The question is at which biaxial strain in the (001) plane the mean nearest-neighbour distance of CdHgSeS (Ima2) reaches 2.5749 Å, within 0.0007 Å. I answered it with PBEsol calculations in Quantum ESPRESSO. The calculations can only be done at 0, +1, +2 and +3 %. Any answer has to come from that set.

Starting at 0 %, the result is 2.5659 Å. As the value is too low and stretching a crystal usually moves its atoms apart, the search shifts to +2 %. That run gave 2.5751 Å. That's within the tolerance, so the search is done. For exactly 2.5749 Å, interpolation between runs gives a setting of about +1.96 %.